## Setting the mean nearest-neighbour distance of NbAl2Ni (I-4m2) by varying the shear strain between [110] and [001]

The aim is the shear strain between [110] and [001] at which NbAl2Ni (I-4m2) has a mean nearest-neighbour distance of 2.6650 Å, to within 0.0004 Å. Calculations use MACE-MPA-0 in MACE 0.3.16. The choice is limited to 0, +1.5, +3 and +4.5 %, since calculations are possible at these settings and at no others.

The search begins at 0 %, with a result of 2.6730 Å. The first run used the setting at one end of the range, and its result was too high. Only settings on one side remain, so the next run used +1.5 %, which gave 2.6701 Å.

The last two runs, joined by a straight line, point to about +4.1 %. At +4.5 %, the nearest available setting, the result is 2.6650 Å. This is within the tolerance. The search is complete after three runs.